## The share of Pb replaced by Sn at which LaPb3 (Cu3Au type) reaches the target maximum zone-centre vibration frequency

The task is to determine the share of Pb replaced by Sn that brings the maximum zone-centre vibration frequency of LaPb3 (Cu3Au type) to 127 cm⁻¹ ± 1 cm⁻¹, by calculations with MACE-MPA-0 in MACE 0.3.16. No setting other than 0, 33.3, 66.7 and 100 % is available for a run.

A first calculation at 33.3 % yields 112 cm⁻¹. This is too low, and one run does not show which direction to take. A second run at 100 % gives 127 cm⁻¹. The search ends here, after two runs. The result is within the tolerance.